The 13 crystals of space group Pm that contain nitrogen considered here are calculated one at a time with PW91 in GPAW 26.7.0, until one gives a band gap of 1.378 eV within 0.100 eV. Before these calculations, the structures were relaxed with PBEsol. The mean atomic mass of each candidate is already known and is listed below.

```
candidate     mean atomic mass (u)
Na2Li2ScNbN4                    25
AlGa2As2N                       55
AlGa2N3                         35
Si3GeSn2N8                      36
GaAlN2                          31
ZrSi4GeN8                       28
Si5GeN8                         23
B4AsPN2                         22
Al2AsN                          36
In2AsN                          80
Al2Ga4As5N                      60
Ga2AsN                          57
Ga2InBN4                        40
```

Among crystals of space group Pm that contain nitrogen, a higher mean atomic mass has mostly gone with a smaller band gap in earlier results, and the choice is guided by this. For AlGa2As2N, the first candidate, the band gap comes out at 0.000 eV. The result falls short of the target. The next candidate is therefore Si3GeSn2N8, whose mean atomic mass is lower at 36 u, and it yields 1.937 eV. The straight line through the two most recent results meets the target at a mean atomic mass of about 41 u. Nearest of the rest is Ga2InBN4, at 40 u, with a result of 1.363 eV. With the target of 1.378 eV met within the tolerance, the search ends here, after three runs, with this crystal.